Exercise: tuning the density of Sn2Pb6Te3Se5 (Pm) through the share of Te replaced by S

We want the share of Te replaced by S at which Sn2Pb6Te3Se5 (Pm) has a density of 7.621 g/cm³. A deviation of up to 0.010 g/cm³ is acceptable. The calculations use PBEsol in the unnamed code. Only the settings 0, 33.3, 66.7 and 100 % are available for the calculations.

At 0 %, the calculation gives 7.866 g/cm³. The first setting lies at the end of the range. Its value is too high. So the search continues on the one side that is left, with 66.7 %. This gives 7.670 g/cm³. We are closer, but still short of the target. We push on to 100 % and get 7.624 g/cm³. This lies within the tolerance, so we are done.